This search looks for the biaxial strain in the (10-10) plane that brings the volume per atom of Al4GaInN6 (P3m1) to 11.87 Å³. A deviation of up to 0.02 Å³ is accepted. All runs use PET-OMAD-S in UPET. Only the settings 0, +1, +2 and +3 % were available for the runs.

Run one is at 0 %, with a result of 11.41 Å³. The result so far is too low. It is known that stretching a crystal usually gives it more volume. The next run therefore uses +1 %. It gives 11.56 Å³.

Fitting a straight line to the last two runs points to about +3.1 %. We take +3 % as the nearest option. The result is 11.87 Å³. The result falls within the tolerance. In total, the search took three runs.

The table below lists all runs described above, in the order in which they were made.

| strain (%) | volume per atom (Å³) |
|---|---|
| 0 | 11.41 |
| 1 | 11.56 |
| 3 | 11.87 |